To find which of 8 crystals of the CsCl type has a maximum atomic spin moment of 3.745 μB within 0.100 μB, candidates are calculated singly with LDA in VASP. The crystal structures were relaxed beforehand with PBEsol. Earlier calculations give the density of states near the Fermi level for every candidate, as listed below.

| candidate | DOS within 0.2 eV of the Fermi level (states/eV per atom) |
|---|---|
| FeCo | 0.954 |
| VFe | 1.503 |
| MnW | 1.541 |
| MnPd | 0.666 |
| TiAu | 1.729 |
| FeRh | 1.227 |
| MnFe | 1.276 |
| CoSi | 0.995 |

Earlier results for crystals of the CsCl type show that those with a higher density of states near the Fermi level mostly have a smaller maximum atomic spin moment. This trend guided the choice of candidates.

CoSi comes first and gives a maximum atomic spin moment of 0.289 μB. Since the value is below the target, MnPd is chosen for its lower density of states near the Fermi level of 0.666 states/eV per atom. Its result is 3.737 μB. This is the crystal that was looked for, and the search ends.